The aim here is to find the strain along [11-20] under uniaxial stress at which TiMoN2 (P-6) has a density of 6.67 g/cm³, to within 0.01 g/cm³, using PET-OMat-S in UPET 0.3.1. Runs are only possible at the following settings: -1, 0, +1 and +2 %.

We start at 0 %, which gives 6.73 g/cm³.

So far the value is too high. Since stretching a crystal usually lowers its density, the next run moves to the side that this points to, with +1 %, and gives 6.70 g/cm³.

A linear estimate through the two most recent results points to about +2.0 %. At +2 %, the nearest setting available, we get 6.67 g/cm³.

This is close enough to the target of 6.67 g/cm³, within the tolerance, and the search ends after three runs.

The runs discussed so far are gathered below, listed in the sequence in which they were done.

| strain (%) | density (g/cm³) |
|---|---|
| 0 | 6.73 |
| 1 | 6.70 |
| 2 | 6.67 |